One candidate at a time, r2SCAN calculations in VASP 6.6.1 give the minimum direct gap of 10 crystals that contain germanium, until one reaches 1.103 eV within 0.030 eV. Structural relaxation preceded these calculations and was done with r2SCAN+rVV10.

The candidates, with their known mean atomic mass:

| candidate | mean atomic mass (u) |
|---|---|
| GeBi2Te4 (R-3m) | 143.00 |
| GeBiSb3S7 (P3m1) | 72.61 |
| InGeTe3 (P-31m) | 114.05 |
| Sc4GeTe7 (P-3m1) | 95.47 |
| Y2Ge2Te5 (P-3m1) | 106.79 |
| Sc2GeSe4 (R3m) | 68.35 |
| Ge3PbS4 (Pm) | 69.17 |
| GeBi3SbSe7 (P3m1) | 114.51 |
| Zn2GeSn3O6 (P4mm) | 54.63 |
| Ge3PbTe4 (Pm) | 116.94 |

In crystals that contain germanium, earlier results link a higher mean atomic mass mostly to a smaller minimum direct gap. This trend guides which candidate comes next.

First, Zn2GeSn3O6 is calculated: 1.781 eV. Too high, so we move to a higher mean atomic mass: Y2Ge2Te5, with 106.79 u, gives 1.032 eV. A linear estimate from the last two results gives a mean atomic mass of about 101.85 u. The closest remaining candidate, Sc4GeTe7 at 95.47 u, yields 1.216 eV. Of the values computed in three runs, the one for Y2Ge2Te5 (1.032 eV) came closest. By those results and the search rule, the wanted crystal should have a mean atomic mass between 95.47 u and 106.79 u. No untried candidate falls there, so the search ends without a result.